Which of 9 crystals that contain aluminium has a band gap of 0.592 eV, within 0.050 eV? The band gap is calculated for one candidate at a time with PBE+D3(BJ) in GPAW 26.7.0. Structural relaxation preceded the calculations and was done with PBEsol.

Already available for all candidates is the mean atomic mass, listed here.

```
candidate       structure  mean atomic mass (u)
AlGa2InSbAs3         Pmm2                 78.47
AlGa2Sb2P           I-4m2                 73.49
AlGaIn6N8              Pm                 56.11
AlGaIn2S6           P-6m2                 51.87
AlGa2InBiSbAs2         Pm                 95.23
AlBiO4             P3_221                 49.99
AlGaSbAs              R3m                 73.35
AlInBi2              Amm2                139.94
AlGaIn2SeS3            Pm                 62.69
```

Since earlier results for crystals that contain aluminium show a smaller band gap mostly where the mean atomic mass is higher, the candidates are chosen with this in mind.

Starting with AlGa2InBiSbAs2, the calculation gives 0.000 eV.

For AlGaIn6N8, chosen for its lower mean atomic mass of 56.11 u after a result that was too low, the calculation gives 0.173 eV.

Too low. Moving to a lower mean atomic mass, the next choice is AlBiO4 (49.99 u), which yields 1.307 eV.

For AlGaIn2S6, chosen for its higher mean atomic mass of 51.87 u after a result that was too high, the calculation gives 0.366 eV.

In total, four runs were made. The results of those runs and the rule used to choose candidates suggest that the wanted crystal should have a mean atomic mass from 49.99 u to 51.87 u. No candidate left untried lies in that range. The closest result was 0.366 eV, for AlGaIn2S6.